Which of the films with (100) faces that contain oxygen comes closest to a target ionisation energy

To find a crystal among 12 films with (100) faces that contain oxygen with an ionisation energy of 8.2 eV (within 0.1 eV), I calculated candidates one at a time using HSE06 in the unnamed code. Here is the band gap for each candidate, taken from earlier calculations:

```
candidate      crystal structure    film  band gap (eV)
Ca2PtO4(100)                Pbam   5.7 Å          1.389
SrO2(100)                   Cmcm  12.9 Å          3.942
BiVO4(100)              I4_1/amd   7.3 Å          4.459
Ba2ZrO4(100)              I4/mmm  10.4 Å          3.630
LaBiTeO2(100)               I4mm   6.1 Å          0.708
Ba2Cu2O3(100)               C2/m   6.5 Å          3.057
Ca2SnO4(100)                Pbam   8.6 Å          2.949
TeO2(100)             P2_12_12_1   8.6 Å          3.759
Bi2SO2(100)                 Pnnm   3.8 Å          2.549
Ga2O3(100)                  Pbcn   7.4 Å          4.181
Pb3O4(100)                  Pbam   6.8 Å          2.740
HfO2(100)                 P2_1/c   5.0 Å          5.216
```

For films with (100) faces that contain oxygen, earlier results suggest that a larger band gap usually comes with a higher ionisation energy, so the choice follows that trend.

I began with Pb3O4(100) and got an ionisation energy of 6.8 eV. With the last result too low, SrO2(100) follows (band gap 3.942 eV, which is larger), and it gives 5.1 eV. Here SrO2(100) breaks the rule of thumb, moving away from the target, so more than band gap matters. To bring the value up, HfO2(100) is next, as its band gap is larger (5.216 eV). The result is 8.4 eV. That is too high, so a crystal with a smaller band gap comes next: BiVO4(100), whose band gap is 4.459 eV. It gives 8.2 eV. It falls within the tolerance, so the crystal has been found.